We're looking through 17 crystals that contain indium for a mean nearest-neighbour distance of 2.0751 Å, with a tolerance of 0.0500 Å. The mean nearest-neighbour distance of each candidate is calculated with SCAN in VASP as we go.

Here is the mean atomic mass of each candidate, which is already known:

| candidate | structure | mean atomic mass (u) |
|---|---|---|
| CsInMo2O8 | P-3m1 | 47.3 |
| InN | wurtzite | 64.4 |
| InP | wurtzite | 72.9 |
| AlIn5N6 | P-4m2 | 57.1 |
| GaIn4AsP4 | Imm2 | 72.8 |
| SrMg2InSn | I4mm | 74.0 |
| YAlIn2O6 | R3 | 44.2 |
| InPb | CsCl type | 161.0 |
| AlInSbAs | Pmm2 | 84.6 |
| La3InN | Pm-3m | 109.1 |
| In3Sb2As | I-4m2 | 110.5 |
| In2Sn | antifluorite | 116.1 |
| Sc3InN4 | P-43m | 38.2 |
| In2SbAs | P3m1 | 106.6 |
| GaIn5As6 | P-4m2 | 91.1 |
| GaIn2P3 | I-4m2 | 65.4 |
| InAlN2 | P3m1 | 42.5 |

So for crystals that contain indium, earlier results say the mean atomic mass and the mean nearest-neighbour distance mostly rise together. A higher mean atomic mass tends to mean a larger mean nearest-neighbour distance, and we pick on that basis.

1. Our first calculation is for YAlIn2O6, which comes to 2.0037 Å.
2. Below the target. Next is CsInMo2O8, whose mean atomic mass is higher at 47.3 u, giving 1.9086 Å.
3. So CsInMo2O8 is a step the wrong way, which tells us there's more to this than the mean atomic mass. As the value was too low, I moved to AlIn5N6, whose mean atomic mass of 57.1 u is higher. It gave 2.0997 Å.

Here we have it: this crystal is the one we wanted.